**Which thickness of a film with (010) faces gives the target band gap for Zn4SeS3 (Cm)**

The question was at which thickness of a film with (010) faces the band gap of Zn4SeS3 (Cm) reached 3.1 eV, within 0.1 eV. I answered it with calculations using PBEsol in Quantum ESPRESSO 7.5. The calculations could only be run at 3.8, 5.8, 7.7 and 9.6 Å.

At 5.8 Å, the first result was 2.6 eV.

This was too low. With only one result I could not tell which way to move, so the second run was at 9.6 Å, giving 2.4 eV.

Wrong direction. The next run, at 3.8 Å on the other side, gave 3.0 eV.

Since that was close enough to 3.1 eV, no further runs were needed.